Which of the crystals that contain zinc has the wanted minimum optical phonon frequency

The question was which of 13 crystals that contain zinc had a minimum optical phonon frequency of 90.8 cm⁻¹, within 4.0 cm⁻¹. We calculated the minimum optical phonon frequency one candidate at a time, with PBE+D3(BJ) in VASP. The table below lists the known mean atomic mass of each candidate.

| candidate | structure | mean atomic mass (u) |
|---|---|---|
| MgZnCl4 | C2/m | 38.6 |
| ZnHgNCl | P3m1 | 78.9 |
| ZnBr2 | R-3m | 75.1 |
| ZnSnN2 | R3m | 53.0 |
| Zn2BrN | P3m1 | 56.2 |
| ZnGeN2 | R3m | 41.5 |
| ZnHgPI | P3m1 | 106.0 |
| ZnCd2SnO4 | Amm2 | 59.1 |
| ZnCdTe2 | P3m1 | 108.2 |
| MgZnI4 | P2/m | 99.5 |
| MgZnO2 | P3m1 | 30.4 |
| ZnHgSe2 | P3m1 | 106.0 |
| MgZnAsI | P3m1 | 72.9 |

The choice followed earlier results for crystals that contain zinc. In these, the minimum optical phonon frequency was mostly lower where the mean atomic mass was higher.

MgZnI4 was calculated first. The minimum optical phonon frequency was 46.0 cm⁻¹. The value fell short, so we moved to a lower mean atomic mass. ZnCd2SnO4, at 59.1 u, gave 47.4 cm⁻¹. Below the target. A crystal with a lower mean atomic mass was needed. We took MgZnO2 (30.4 u), which gave 128.9 cm⁻¹. The linear estimate gave a mean atomic mass of about 43.8 u. ZnGeN2, at 41.5 u, was the nearest candidate left. Its result was 119.5 cm⁻¹. Too high. The next candidate needed a higher mean atomic mass. Zn2BrN had 56.2 u and gave 66.4 cm⁻¹. A linear estimate placed the target at a mean atomic mass of about 49.4 u. Among the remaining crystals, ZnSnN2 was closest at 53.0 u. It came out at 90.2 cm⁻¹. This crystal met the target of 90.8 cm⁻¹. The search ended.